# Target strain normal to the plane of Zr2Ti3N5 (R-3m): search over the biaxial strain in the (0001) plane

The aim is to find the biaxial strain in the (0001) plane at which the strain normal to the plane of Zr2Ti3N5 (R-3m) reaches -2.2 % within 0.2 %. Each run uses PBEsol in VASP 6.6.1. Only the settings -3, -1.5, +1.5 and +3 % are available for calculation.

Run 1 is at -1.5 % and gives 1.3 %. The search has so far given a value that is too high. We used the fact that a crystal that is stretched in a plane usually gets thinner across it to choose the next setting. That setting is +1.5 %. The result is -1.2 %.

A linear estimate gives about +2.7 %. The nearest setting that can be used is +3 %. It gives -2.3 %. The deviation from -2.2 % is within the tolerance. In total, the search took three runs.